Matching a wanted maximum zone-centre phonon frequency without LO shift within crystals of space group R3m

Search over 9 crystals of space group R3m for a maximum zone-centre phonon frequency without LO shift of 627 cm⁻¹, within 10 cm⁻¹. One PET-MAD-S 1.6 calculation per candidate, run in UPET 0.3.1.

Each candidate's volume per atom is already known from earlier calculations, as listed below.

```
candidate,volume per atom (Å³)
Hg2AsF,25.0
AlIn6P7,24.9
Y2ScAlN4,12.2
AlGa3InSb5,30.2
Zr2TaNb2N5,11.4
TiRe3Te4S4,21.9
Be3Hg2SeS4,19.0
Al3Ga4N7,11.0
Ga4BSb3As2,24.2
```

In earlier results for crystals of space group R3m, volume per atom and maximum zone-centre phonon frequency without LO shift mostly move in opposite directions: a larger volume per atom goes with a lower maximum zone-centre phonon frequency without LO shift. The next candidate is chosen on that basis. The search starts at AlIn6P7, which gives a maximum zone-centre phonon frequency without LO shift of 438 cm⁻¹. The result is too low. Moving to a smaller volume per atom, Be3Hg2SeS4 at 19.0 Å³ gives 626 cm⁻¹. This crystal meets the target within the tolerance. The search stops here.